It is to be determined which of 16 crystals that contain calcium reaches a longitudinal speed of sound of 8.63 km/s, with a tolerance of 0.20 km/s. The calculations are run one candidate at a time in the unnamed plane-wave code, with PBE. Known values of mean atomic mass for all candidates are given in the following table.

```
candidate                  mean atomic mass (u)
CaAl2Ga2O7 (P-1)                             29
CaPd5 (P6/mmm)                               95
Sr2Ca (C2/c)                                 72
CaMgGe (half-Heusler)                        46
CaMgHf2P4 (P4/mmm)                           68
SrCa3Hg2Sn2 (P-4m2)                         106
CaRuO3 (cubic perovskite)                    38
CaMgNb2P4 (P4/mmm)                           47
CaTiSO2 (P3m1)                               30
CaBe3O4 (I-42m)                              16
CaMgTi2P4 (P4/mmm)                           36
CaWO4 (I4_1/amd)                             48
CaEu (WC type)                               96
Ca2TiSnO6 (Pmm2)                             34
Ca2NbBiO6 (Amm2)                             48
CaMnSe2 (I4_1/amd)                           63
```

Among crystals that contain calcium, a higher mean atomic mass has mostly been found together with a lower longitudinal speed of sound in earlier results. The choice of the next candidate was guided by this.

1. A first calculation for CaMgHf2P4 yields 5.52 km/s.
2. The result is below the target. CaBe3O4, whose mean atomic mass is lower (16 u), is calculated next, and 8.52 km/s is obtained.

With this, the sought crystal is found, and no further candidates were calculated.